Calculations with PBEsol in VASP 6.6.1 locate the strain along [0001] under uniaxial stress at which the minimum optical phonon frequency of GeTe (R3m) comes to 75 cm⁻¹, accepting a deviation of 2 cm⁻¹. We compute this quantity only at -1.2, 0, +1.2 and +2.4 %.

A first calculation at 0 % gives 78 cm⁻¹. This lies above the target, and one point cannot show how the value changes, so a second run follows at +1.2 %. It gives 86 cm⁻¹.

The last step goes the wrong way, so we move to -1.2 %, on the other side, which gives 69 cm⁻¹. The neighbouring settings -1.2 % and 0 % bracket the target of 75 cm⁻¹, yet both results lie outside the tolerance. Setting 0 % comes closest at 78 cm⁻¹. Linear interpolation between the two places the target near -0.4 %.